The question taken up next concerns CdSe (wurtzite): which thickness of a film with (10-10) faces gives it an electron affinity of 4.38 eV, to within 0.04 eV? It is settled by calculations with PBE in GPAW. Calculations are available at 3.8, 7.6, 11.4 and 15.2 Å and at no other settings.

The search opens with a run at 3.8 Å, which gives 3.93 eV.
Since the first run sat at a limit of the range and undershot, the remaining candidates all lie on one side. Of these, 11.4 Å comes next, with a result of 4.56 eV.
At 7.6 Å, between 3.8 Å and 11.4 Å, whose results enclose the target, the calculation gives 4.38 eV.
The search ends here. At 7.6 Å the value is 4.38 eV, close enough to 4.38 eV, and three runs were made in all.